# Search over biaxial strain in the (0001) plane for a set mean nearest-neighbour distance in NbCr2MoN4 (P3m1)

For NbCr2MoN4 (P3m1), the biaxial strain in the (0001) plane is varied until the mean nearest-neighbour distance comes within 0.001 Å of 2.076 Å. All runs use PBEsol in VASP 6.6.1. No setting other than 0, +0.5, +1 and +1.5 % is open for a run.

The search starts at +1.5 %. The result there is 2.085 Å. The last result was too high. The choice of the next setting follows from the fact that stretching a crystal usually moves its atoms apart. That setting is +0.5 %. It yields 2.077 Å. The search ends here, after two runs. The result is within the tolerance.